The target is a volume per atom of 11.6 Å³ for Mg2SiSnN4 (I-4), with a tolerance of 0.1 Å³. We vary the pressure and compute each setting with PBEsol in VASP. We restrict the calculations to the settings 0, 2, 4 and 8 GPa, since the setup admits no others.

We start at 0 GPa and obtain 12.2 Å³.
So far the value is too high. We know that pressure lowers the volume per atom. The next run therefore uses 4 GPa and returns 11.9 Å³.
A linear estimate from the last two runs places the target near 8.0 GPa. We run at 8 GPa, the closest setting available, and obtain 11.6 Å³.
The value falls within the tolerance. We stop the search.